**Finding the pressure that gives Al2Ga2Se3S (P3m1) the minimum direct gap we want**

The question here is at which pressure the minimum direct gap of Al2Ga2Se3S (P3m1) reaches 1.44 eV, within 0.02 eV. We'll answer it with LDA calculations in SIESTA 5.4.2. The atomic positions and cells were relaxed with PBE+D3(BJ) first. The runs are limited to 0, 1.5, 3 and 6 GPa, with nothing in between.

At 0 GPa, the result is 1.41 eV. Here the first run already used the outermost setting and landed too low. With only one side left to try, we take 1.5 GPa, and the result is 1.45 eV. That lands inside the tolerance around the target of 1.44 eV, so we stop.